Screening crystals of space group Pm-3m that contain carbon by shear modulus

To find a shear modulus of 35 GPa, within 7 GPa, among 16 crystals of space group Pm-3m that contain carbon, we evaluate the candidates one at a time with PBE in VASP. Earlier calculations supply the formation energy for all candidates, and the table below lists them.

| candidate | formation energy (eV/atom) |
|---|---|
| Co3PbC | 0.238 |
| Sc4CN3 | −1.468 |
| Zr4CN3 | −1.587 |
| MgNi3C | −0.166 |
| Ta4C | −0.171 |
| Zr4C3N | −1.177 |
| Fe3HgC | 0.200 |
| HgPd3C | 0.127 |
| Sc3GaC | −0.697 |
| LiNi3C | −0.089 |
| Ti3AuC | −0.659 |
| GaFe3C | −0.087 |
| Hf4C3N | −1.256 |
| Ta3MoC4 | −0.454 |
| Ti4C3N | −1.137 |
| Ta4C3N | −0.702 |

The choice follows a trend from earlier results for crystals of space group Pm-3m that contain carbon: those with a higher formation energy mostly have a lower shear modulus.

1. The first candidate is Sc3GaC, and its shear modulus is 86 GPa.
2. Since the value is too high, the search moves to Ta4C, whose formation energy is higher at −0.171 eV/atom. Its result is 31 GPa.

This matches the target of 35 GPa, and the search stops after two runs.